# Tuning the transverse strain of TaP (I4_1md) by means of the strain along [001] under uniaxial stress

Target: a transverse strain of -0.28 % for TaP (I4_1md), within 0.05 %. The setting varied is strain along [001] under uniaxial stress, and each run is carried out with PBEsol in the unnamed plane-wave code. The workflow supports runs at the following settings only: -2, -1, +1 and +2 %.

Starting at +2 % gives a value of -0.53 %. At this point the result is too low. It is known that a crystal that is stretched in one direction usually shrinks across it, so the search moves to -1 %, obtaining 0.26 %. The last two runs, joined by a straight line, point to about +1.1 %. Running at the nearest available setting, +1 %, gives -0.27 %. As this falls within the tolerance, the search is complete after three runs.